From a set of 11 crystals that contain aluminium, a crystal with a mean nearest-neighbour distance of 2.456 Å, within 0.030 Å, is to be found by successive PET-OMAD-S calculations with UPET. The following table gives the mean atomic mass of each candidate, which is known in advance.

```
candidate	structure	mean atomic mass (u)
AlAs	R-3m	50.95
ScAl2Ga4AsN8	I-4m2	35.30
Al4P3N	P-43m	26.86
TaAl2Pt	I4/mmm	107.50
Sc2AlGaO6	R3	28.26
Al3Rh2Ru	P-3m1	64.64
Al2B3P4N	Cm	22.43
Al8Cu4AgIr3	Cm	72.16
AlGa4In3As8	Pm	78.11
GaAl3N4	P-43m	25.84
Al6Sb5As	Pm	70.47
```

Earlier results for crystals that contain aluminium show that a higher mean atomic mass mostly goes with a larger mean nearest-neighbour distance, and this trend is used to guide the choice of candidates.

For ScAl2Ga4AsN8, chosen as the starting candidate, the mean nearest-neighbour distance is found to be 1.942 Å. The value falls short of the target, so a candidate with a higher mean atomic mass is chosen. For AlGa4In3As8 (78.11 u), 2.492 Å is obtained. A linear estimate from the last two results puts the target near a mean atomic mass of 75.31 u. The nearest remaining candidate, Al8Cu4AgIr3, with 72.16 u, yields 2.486 Å. With this value, the target of 2.456 Å is reached, and this crystal was taken as the answer after three runs.